**Searching over the strain along [0001] under uniaxial stress for a target density in MgCo6P4 (P-6m2)**

Using VASP 6.6.1 with LAK, we search for the strain along [0001] under uniaxial stress at which the density of MgCo6P4 (P-6m2) equals 6.590 g/cm³ within 0.004 g/cm³. The runs are restricted to -1, 0, +1 and +2 %, and no other settings can be used.

The first calculation is made at 0 % and gives 6.644 g/cm³.

At this stage the value is too high. We know that stretching a crystal usually lowers its density, so we move to +1 % and obtain 6.617 g/cm³.

A straight line through the last two runs reaches the target at about +2.0 %. The nearest available setting is +2 %, which gives 6.588 g/cm³.

This is within the tolerance, so the search stops here.

The runs discussed so far are summarised below, in the order in which they were performed.

| strain (%) | density (g/cm³) |
|---|---|
| 0 | 6.644 |
| 1 | 6.617 |
| 2 | 6.588 |